### A wanted mean nearest-neighbour distance among crystals that contain arsenic

Among 15 crystals that contain arsenic, the one with a mean nearest-neighbour distance of 2.397 Å, within 0.030 Å, is sought. The mean nearest-neighbour distance is calculated for one candidate at a time, with PBE in the unnamed code.

The candidates are listed below, with their known mean atomic mass.

| candidate | structure | mean atomic mass (u) |
|---|---|---|
| NaSc3HgAs4 | P-43m | 73 |
| Ga2SbAs | Pmc2_1 | 84 |
| InAs | zinc blende | 95 |
| GaIn5As6 | Cm | 91 |
| GaB6As | C2 | 26 |
| Al3In3Sb2AsP3 | Aem2 | 70 |
| GaAgAsCl | I2_12_12_1 | 72 |
| GaInSbAs | R3m | 95 |
| Zn2Ni2BiAs | P4mm | 89 |
| Al2SbAs | P-4m2 | 63 |
| ZrAsPS6 | Pm | 43 |
| Cs9K3In2As6 | Pm | 100 |
| Al2Sb2AsP3 | Amm2 | 58 |
| Al5GaAs3P3 | P31m | 44 |
| GaFeSbAsO6 | R3 | 42 |

For crystals that contain arsenic, earlier results indicate that mean atomic mass and mean nearest-neighbour distance mostly rise together. The candidates are chosen with this in mind. The first choice is Cs9K3In2As6, with a result of 3.205 Å. This is too high. So a crystal with a lower mean atomic mass is taken next: Al5GaAs3P3, with 44 u. It gives 2.412 Å. This crystal is accordingly the one looked for, and no further crystals are examined.